How thickness of a film with (11-20) faces controls the density of states near the Fermi level of HfTiN2 (P-6m2)

Goal of this search: a density of states near the Fermi level of 0.657 states/eV per atom for HfTiN2 (P-6m2), with a tolerance of 0.004 states/eV per atom. The setting varied is thickness of a film with (11-20) faces. Calculations use LDA in Quantum ESPRESSO. For this search, the available settings are 4.5, 6, 7.5 and 9 Å. Values in between cannot be calculated.

The search begins at 4.5 Å, with a result of 0.668 states/eV per atom. Because the first run sat at the end of the range and came out too high, only one side can be searched. 6 Å is tried next. It yields 0.657 states/eV per atom. That is close enough to 0.657 states/eV per atom. The search stops after two runs.